The aim is to find the number of layers at which the band gap of ZrHfSe4 (C2/m) reaches 0.99 eV, within 0.01 eV. This is determined by calculations with GLLB-SC in GPAW 26.7.0. The crystal structures used in these calculations had previously been relaxed with PBE+D3(BJ). Runs can be carried out at 1, 2, 3 and 4 layers only.

Starting at 1 layer, the value obtained is 1.11 eV.
With the first run placed at the limit of the range and its value above the target, the choice of direction is fixed. The workflow proceeds to 2 layers, for which the result is 0.99 eV.
The deviation from 0.99 eV is within the tolerance. The search is therefore complete after two runs.